## Which of the crystals of space group R3m has the wanted effective hole mass

The target is an effective hole mass of 2.21 mₑ, within 0.06 mₑ. There are 8 crystals of space group R3m to choose from. Each is calculated in turn with rVV10 in VASP.

For each candidate, earlier calculations provide the minimum direct gap. These values are given in the table.

```
candidate  minimum direct gap (eV)
ScSbSe3                        0.8
LiPO3                          3.1
InBi2SbS6                      0.6
MoSe2                          1.4
GeBiSbSe4                      0.4
LiAsO3                         0.8
LiNO3                          2.3
InBiSe3                        0.7
```

Earlier results for crystals of space group R3m show a trend. Those with a larger minimum direct gap mostly have a larger effective hole mass. We use this to guide the choice.

For InBi2SbS6, the first candidate, the calculated effective hole mass is 0.70 mₑ. Too low. A crystal with a larger minimum direct gap is next. LiNO3 has 2.3 eV and gives 1.98 mₑ. This is under the target. Next is LiPO3, with a larger minimum direct gap of 3.1 eV. The result is 2.22 mₑ. The result for LiPO3 is 2.22 mₑ, which meets the target of 2.21 mₑ. The search needed three runs.